This record follows a search through 12 crystals of space group R3 for an effective hole mass of 1.933 mₑ, within 0.080 mₑ. Each candidate is calculated in turn with PBEsol, using the unnamed plane-wave code.

Earlier calculations give the band gap for every candidate, as shown in the following table.

```
candidate      band gap (eV)
Ga7As3P4                 1.2
Si13C                    0.6
AlGa4InP6                1.2
LiTi2BiO6                2.7
ZnIn2SnO6                1.2
MgZnSi2O6                4.6
LaAl2GaO6                3.9
Sr2CaGa3Ge3H3            0.4
AlGa4InN6                1.7
Li4TaV2BiO12             1.4
AlGa4InAs6               0.3
NaHf2BiO6                3.2
```

Among crystals of space group R3, a larger band gap has mostly gone with a larger effective hole mass in earlier results. We use this to pick the next candidate. Starting with LaAl2GaO6, we obtain 2.066 mₑ. Since the result exceeds the target, the next choice is NaHf2BiO6, whose band gap of 3.2 eV is smaller. It yields 2.523 mₑ. Contrary to the rule of thumb, NaHf2BiO6 takes us further from the target. The band gap clearly does not decide everything, and we carry on. Since the result exceeds the target, the next choice is AlGa4InN6, whose band gap of 1.7 eV is smaller. It yields 0.433 mₑ. A linear estimate from the last two results points to a band gap of about 2.8 eV. The closest candidate left is LiTi2BiO6, at 2.7 eV. It gives 1.992 mₑ. LiTi2BiO6 meets the target with 1.992 mₑ. The search took four runs.